In this example, the question is at which pressure the mean nearest-neighbour distance of ZrSiC2 (Cm) reaches 1.9854 Å, within 0.0007 Å. To answer it, we run calculations with PET-OMat-S in UPET 0.3.1. In this tutorial, the only settings we can run are 0, 1.5, 3 and 6 GPa.

At 0 GPa, the first run comes out at 1.9989 Å. So far the value is too high. Since pressure usually brings the atoms closer together, the next setting should lie on the side this points to, so we try 1.5 GPa. It gives 1.9952 Å.

Next, we draw a straight line through the last two points. It meets the target near 5.5 GPa, so we run at 6 GPa, the closest setting, and get 1.9852 Å. Since this lies within the tolerance, no further runs are needed.